A value of the biaxial strain in the (110) plane is sought for which HfN (rock salt) has a volume per atom of 11.423 Å³, within 0.030 Å³. The volume per atom is calculated with r2SCAN using the unnamed plane-wave code. Only the settings -1.2, 0, +1.2 and +2.4 % can be used for runs.

The first run, at 0 %, gives 11.584 Å³.

The current value being too high, the next setting is taken on the side indicated by the fact that stretching a crystal usually gives it more volume. At −1.2 %, 11.406 Å³ is found.

The target of 11.423 Å³ is thus reached within the tolerance, and the search ends here.